**Determination of the share of S replaced by Te at which PtSeS (single layer) reaches a specified lattice parameter a**

The question addressed here is what share of S replaced by Te gives PtSeS (single layer) a lattice parameter a of 3.7479 Å, within 0.0100 Å. It is answered by a sequence of PET-MAD-S 1.6 calculations in UPET 0.3.1. Calculations are available only at the following settings: 0, 25, 50, 75 and 100 %.

The search begins at 25 %, where the result is 3.6948 Å. The value is too low, and one run alone does not indicate how the setting should change. A second calculation at 0 % yields 3.6472 Å. The straight line defined by the last two runs meets the target at approximately 53 %. The next run is therefore made at 50 %, the nearest available setting, giving 3.7462 Å. With this result inside the tolerance, the search is complete after three runs.